# Dependence of the band gap of K4Br3Cl (Im-3m) on share of Br replaced by I

Calculations with WC in FLEUR MaX-R8.1 are used to locate the share of Br replaced by I at which the band gap of K4Br3Cl (Im-3m) equals 3.532 eV to within 0.020 eV. The geometries come from a prior relaxation with PBEsol. Runs are available only at 0, 33.3, 66.7 and 100 %.

We begin at 66.7 % and obtain 3.585 eV. The value exceeds the target. With a single point the direction is unknown, so the next run is at 100 %, giving 3.536 eV. The result matches the target of 3.532 eV within the tolerance, so the search stops after two runs.